Calculations with Stillinger-Weber in LAMMPS are used to find the biaxial strain in the (0001) plane at which Zn2SeS (P3m1) has a density of 4.748 g/cm³, to within 0.010 g/cm³. At settings other than -3.6, -2.4, -1.2 and 0 %, no runs could be done.

The search begins at 0 %, and the result there is 4.685 g/cm³. Up to this point the value was too low. It is known that stretching a crystal usually lowers its density, so the search moved to −2.4 % and obtained 4.822 g/cm³. From a straight line through the last two runs, the target should be reached near −1.1 %. The run at −1.2 %, the nearest available setting, gives 4.754 g/cm³. The difference from the target is within the tolerance, and the search was complete after three runs.